For WAsBr (single layer), I want the biaxial strain in its plane that puts the maximum zone-centre phonon frequency without LO shift at 270.4 cm⁻¹, within 0.5 cm⁻¹. The runs use PBEsol in GPAW. I could only run the calculations at 0, +0.5, +1 and +2 %.

I start at +1 %, which gives 275.4 cm⁻¹. The result lies above the target, but the direction is not yet clear from one run, so I try 0 %. That gives 280.0 cm⁻¹. A linear estimate from the last two runs puts the target near +2.09 %, so I run at +2 %, the closest available setting. It gives 270.4 cm⁻¹. With 270.4 cm⁻¹ at +2 %, the search ends after three runs.